Searching crystals of space group P3m1 for a target mean nearest-neighbour distance

Which of 10 crystals of space group P3m1 has a mean nearest-neighbour distance of 1.915 Å, to within 0.020 Å? Calculations with MACE-MPA-0+D3(BJ) in MACE, one candidate at a time, answer this.

The table below gives the mean atomic mass of each candidate, which is already known.

\begin{tabular}{lr}
\hline
candidate & mean atomic mass (u) \\
\hline
MgZnCd2S4 & 55.3 \\
AlIn3Se4 & 85.9 \\
AlIn2N3 & 49.8 \\
BaSiN2 & 48.4 \\
Si2GeC3 & 27.5 \\
YGaO3 & 41.3 \\
Hf3SnO8 & 65.2 \\
Al5Ga3As8 & 59.0 \\
Mo2TeSeS2 & 77.1 \\
CeSO & 62.7 \\
\hline
\end{tabular}

Earlier results for crystals of space group P3m1 show that those with a higher mean atomic mass mostly have a larger mean nearest-neighbour distance, which guides the choice.

The first candidate is AlIn2N3, and its mean nearest-neighbour distance comes out as 2.020 Å. This is above the target, so we move to a crystal with a lower mean atomic mass, namely YGaO3 (41.3 u), which gives 2.021 Å. Against the rule of thumb, YGaO3 ends up further from the target. The mean atomic mass is therefore only part of the picture, and the search continues. Since the value is too high, a crystal with a lower mean atomic mass comes next. That is Si2GeC3, at 27.5 u, and it yields 1.903 Å. That makes this the crystal we were after, and the search is complete.